The question is which of 11 crystals that contain chlorine has a maximum zone-centre phonon frequency without LO shift of 1368 cm⁻¹, within 40 cm⁻¹. We calculate the maximum zone-centre phonon frequency without LO shift for one candidate at a time, with PBEsol in SIESTA 5.4.2.

For each candidate, the volume per atom is known from previous calculations, as listed here.

```
candidate	structure	volume per atom (Å³)
Pt2NCl	P-4m2	15.09
CaClF	P4/nmm	16.73
LaH2Cl	P6/mmm	20.25
Bi4PClO4	C2/m	18.53
ZnCdCl4	I-4	27.39
CuCl	zinc blende	18.93
ScH2Cl	P6/mmm	12.98
SnClF	P4/nmm	19.13
Rb2TiBr2Cl4	Imm2	27.20
Li2AgCl3	Immm	18.25
YH2Cl	P6/mmm	16.20
```

Previous results for crystals that contain chlorine suggest a rule we can use here: a larger volume per atom mostly comes with a lower maximum zone-centre phonon frequency without LO shift. We pick candidates accordingly.

For ZnCdCl4, the first candidate, the maximum zone-centre phonon frequency without LO shift is 281 cm⁻¹.

Too low. The next candidate should have a smaller volume per atom, so we take CaClF, whose volume per atom is 16.73 Å³. Result: 338 cm⁻¹.

We are below the target and go to a smaller volume per atom: the calculation for ScH2Cl, with a volume per atom of 12.98 Å³, yields 1355 cm⁻¹.

Hence this crystal is the one we set out to find, and the search ends.